# The biaxial strain in the (001) plane at which Mo2N (I4_1/amd) reaches a target strain normal to the plane

At which biaxial strain in the (001) plane does the strain normal to the plane of Mo2N (I4_1/amd) come to -1.87 %, within 0.30 %? We determine this with MACE-MPA-0 in MACE. Only the settings -2, -1, +1 and +2 % are open to calculation.

The search begins at -2 %, where the result is 1.92 %. The value so far is too high. Since a crystal that is stretched in a plane usually gets thinner across it, the next run moves to +1 %, which gives -1.15 %. A straight line through the two latest results crosses the target near +1.7 %. We therefore calculate at +2 %, the nearest setting, and get -2.46 %. The search ends without a match. Between +1 % and +2 % the results pass -1.87 %, but neither is close enough. The best of them is +2 %, which gives -2.46 %. Interpolating linearly between the two results gives roughly +1.5 % for the target.